Of 9 crystals that contain lanthanum, we looked for one with a shear modulus of 61 GPa to within 2 GPa, calculating the shear modulus with MACE-MPA-0 in MACE for one candidate at a time. From earlier calculations, the candidates had the following values of formation energy:

| candidate | formation energy (eV/atom) |
|---|---|
| LaN (rock salt) | -1.380 |
| La4MnFeRu2Si4 (I-42m) | -0.665 |
| Ba2LaTi3O8 (P4/mmm) | -3.162 |
| Ba2LaTaO6 (C2/m) | -3.254 |
| KLaZr2O6 (P4/mmm) | -3.296 |
| La2LuTaO7 (Cmmm) | -3.472 |
| La2As (I4/mmm) | -0.994 |
| LaEuAl6Ru4 (P6/mmm) | -0.494 |
| LaSi6 (P4/nbm) | -0.031 |

Earlier results for crystals that contain lanthanum showed that those with a higher formation energy mostly had a lower shear modulus, and this guided the choice.

First, Ba2LaTi3O8 was calculated and gave 74 GPa. The result was above the target, so LaN came next, at a higher formation energy of -1.380 eV/atom. It gave 62 GPa. With this result the crystal was identified, and the search was complete.